We search 12 crystals that contain silicon for a band gap of 3.66 eV, allowing 0.20 eV. One candidate at a time is calculated with HSE06 in VASP 6.6.1. The geometries are those obtained by relaxing each crystal with PBEsol. The mean atomic mass of each candidate is already known and is listed below.

| candidate | structure | mean atomic mass (u) |
|---|---|---|
| PdRuSi2 | P2_1 | 65.91 |
| Sc2Si3N4O3 | P-42_1m | 23.18 |
| Hf3SiO8 | P2/m | 57.63 |
| Si14GeSn | Amm2 | 36.53 |
| Si2Sn | Pm | 58.29 |
| TiSi2SnO8 | I-4m2 | 29.23 |
| HfSi4GeN8 | I-4 | 33.97 |
| Si2As2O | Cmc2_1 | 44.40 |
| CdSiAs2 | I-42d | 72.58 |
| Ba2SrCdSiGe4 | Cm | 88.14 |
| Zr2SiGeO8 | Pm | 34.26 |
| LuY3Si6N8O6 | Cm | 34.09 |

Earlier results for crystals that contain silicon show that those with a higher mean atomic mass mostly have a smaller band gap. This guides the choice of the next candidate.

Starting with Si2As2O, the band gap comes out as 1.72 eV.

The value falls short of the target. A crystal with a lower mean atomic mass is next, Sc2Si3N4O3 with 23.18 u, and it gives 3.75 eV.

Its value matches the target of 3.66 eV within the tolerance, so this is the crystal we were looking for.